Calculations with LDA, performed in SIESTA, are used to determine the thickness of a film with (110) faces at which GaAlAs2 (I-42d) attains an electron affinity of 4.371 eV, to within 0.020 eV. Prior to these calculations, all structures were relaxed with HSE06. The set of settings at which calculations were possible is limited to 6, 10, 14 and 18 Å.

Calculated at 6 Å, the value is 4.982 eV.

A value that is too high at an extreme setting leaves only one direction open. Accordingly, 14 Å was examined next, and it gave 4.375 eV.

This lies within the tolerance around the target of 4.371 eV, and the search ends after two runs.